Setting the density of SrTiO3 (I4/mcm) by biaxial strain in the (001) plane

The goal is the biaxial strain in the (001) plane at which SrTiO3 (I4/mcm) has a density of 5.338 g/cm³, to within 0.010 g/cm³. Each run uses LDA in SIESTA 5.4.2. The choice of setting is limited to -3, -2, -1 and 0 %.

The first setting tried is -2 %. It yields 5.432 g/cm³. So far the result is too high. We know that stretching a crystal usually lowers its density. That points to 0 %, which gives 5.297 g/cm³. Assuming a straight line through the last two runs, the target falls at about -0.6 %. The nearest setting, -1 %, gives 5.365 g/cm³. Result of the search: no setting fits. 5.338 g/cm³ sits between the values for the neighbours -1 % and 0 %, and both are too far off. The nearer is -1 %, at 5.365 g/cm³. Joining the two results by a straight line gives about -0.6 %.

The table lists all runs in the order they were made.

<table>
<tr><th>strain (%)</th><th>density (g/cm³)</th></tr>
<tr><td>-2</td><td>5.432</td></tr>
<tr><td>0</td><td>5.297</td></tr>
<tr><td>-1</td><td>5.365</td></tr>
</table>